# Finding a crystal with a chosen change in volume per atom among point defects in crystals that contain tellurium

Our goal is a crystal with a change in volume per atom of -2.8 %, within 0.1 %, chosen from 10 point defects in crystals that contain tellurium. The calculations use optB88-vdW in SIESTA 5.4.2, and we run them for one candidate at a time.

The table below lists the distance to the site's neighbours of each candidate, known from earlier calculations.

| candidate | crystal structure | defect | mean distance to neighbours (Å) |
|---|---|---|---|
| Zn2Cd3Te5 | Imm2 | 20% Cl | 2.613 |
| HfTe2 | CdI2 type | 11.1% Ta, −2.4% biaxial strain in the (0001) plane | 2.836 |
| BiTeCl | P6_3mc | Se-doped, cell of 24 atoms | 3.008 |
| GaIn2Te3 | P-3m1 | 25% Sn | 3.202 |
| IrTe2 | C2/m | 25% Al, +0.75% biaxial strain in the (11-20) plane | 2.809 |
| Hg2TeS | P-4m2 | As-doped, −0.5% biaxial strain in the (001) plane, cell of 32 atoms | 2.622 |
| MoTeS | P-3m1 | 25% I, −0.8% biaxial strain in the (0001) plane | 2.894 |
| ZnTe | R3m | 12.5% Cl, +2% biaxial strain in the (111) plane | 2.667 |
| Mo4Te2Se3S3 | P3m1 | 8.33% Sb | 2.723 |
| Bi5SbTe5Se4 | P3m1 | 25% I | 3.264 |

When we choose among the candidates, a pattern from earlier results helps. In point defects in crystals that contain tellurium, those with a larger distance to the site's neighbours mostly also have a larger change in volume per atom.

The first candidate is MoTeS with 25% I. Its change in volume per atom comes out as 0.8 %.

Since the value exceeds the target, the next candidate should have a smaller distance to the site's neighbours. The calculation for Zn2Cd3Te5 with 20% Cl, whose distance to the site's neighbours is 2.613 Å, gives -2.9 %.

This lies close enough to -2.8 %, so the search ends with this crystal after two runs.